The task was to find the share of Sb replaced by As that brought the density of SiSb2O7 (P6_3/m) to 4.4 g/cm³, within 0.1 g/cm³. Each run was an r2SCAN calculation done in VASP. We could only run calculations at 0, 25, 50, 75 and 100 %, so we limited the search to these settings.

We started at 75 % and got 3.9 g/cm³. The value was below the target, but a single run did not show the direction to move in. We tried 100 % next and got 3.7 g/cm³. The value moved in the wrong direction, so the next run was on the other side, at 50 %. It gave 4.1 g/cm³. The direction was right and the step too small. A run further on, at 25 %, gave 4.2 g/cm³. The last step went the right way but not far enough. We moved further, to 0 %, and got 4.4 g/cm³. This was within the tolerance, so the search stopped here.